The question is: what share of La replaced by Lu brings the mean nearest-neighbour distance of LaClO (P4/nmm) to 2.660 Å, to within 0.010 Å? The calculations use SevenNet-l3i5 in SevenNet. The available settings are 0, 25, 50 and 100 %. Values between them cannot be run.

At 50 %, the first run gives 2.520 Å. The result is too low, and one point does not give a direction. A second run at 25 % gives 2.561 Å.

The target is not yet reached, but the direction is correct. The next setting is 0 %, which gives 2.660 Å. No further runs are needed, because this value is within the tolerance. In total, the search took three runs.

The table below lists all runs described above, in the order in which they were made.

| share replaced (%) | mean nearest-neighbour distance (Å) |
|---|---|
| 50 | 2.520 |
| 25 | 2.561 |
| 0 | 2.660 |